For SiC (zinc blende), the biaxial strain in the (111) plane is varied until the density is within 0.008 g/cm³ of 3.106 g/cm³. All runs use PET-OMAD-S in UPET. The data set contains runs at -1, 0, +1 and +2 % and at no other settings.

Run 1: -1 %, result 3.275 g/cm³. The current value is too high. Since stretching a crystal usually lowers its density, the next setting is 0 %, which gives 3.218 g/cm³. A linear estimate based on the last two runs gives +2.0 %. The closest available setting is +2 %. It yields 3.108 g/cm³. This value meets the target within the tolerance, and the search is finished after three runs.

Table of runs, in the order performed:

```
strain (%)  density (g/cm³)
-1                    3.275
0                     3.218
2                     3.108
```